It is to be found which of 10 crystals of three elements reaches a band gap of 0.63 eV to within 0.06 eV. For this, r2SCANh calculations in VASP are run on one candidate at a time. Before the values were calculated, the structures were relaxed with r2SCAN.

The table below lists the known mean atomic mass of each candidate.

| candidate | structure | mean atomic mass (u) |
|---|---|---|
| TlBiS2 | R-3m | 119.37 |
| Nb2Pd3Te8 | Pbam | 117.37 |
| TaVO5 | P2_1/m | 44.56 |
| NaSrSb | half-Heusler | 77.46 |
| GeSn3O8 | Pmmm | 46.40 |
| HfVF6 | Fm-3m | 42.93 |
| ScPdP | half-Heusler | 60.78 |
| ScIn2N3 | Immm | 52.77 |
| Ga2SeS2 | Imm2 | 56.51 |
| Ag2HgI4 | P-42m | 131.99 |

The selection is guided by a trend seen in earlier results for crystals of three elements: where the mean atomic mass is higher, the band gap is mostly smaller. A first calculation was made for Ga2SeS2, giving 1.70 eV. That is too high, so the next candidate should have a higher mean atomic mass: Nb2Pd3Te8, with a mean atomic mass of 117.37 u. It gives 0.63 eV. Since this crystal meets the target, it is taken as the result of the search, which required two runs.